## Density of SnO2 (rutile) as a function of share of Sn replaced by W

This section determines the share of Sn replaced by W at which the density of SnO2 (rutile) reaches 10.749 g/cm³, within 0.200 g/cm³, using PBEsol calculations in SIESTA 5.4.2. Calculations are available only at the settings 0, 25, 75 and 100 %.

The first run, at 25 %, gives 7.289 g/cm³. This value is too low, and a single run does not show which direction to take, so a second run is made at 100 %. It gives 10.873 g/cm³. With the result inside the tolerance, the search is complete after two runs. An interpolation between the runs gives about 97.4 % for a value of precisely 10.749 g/cm³.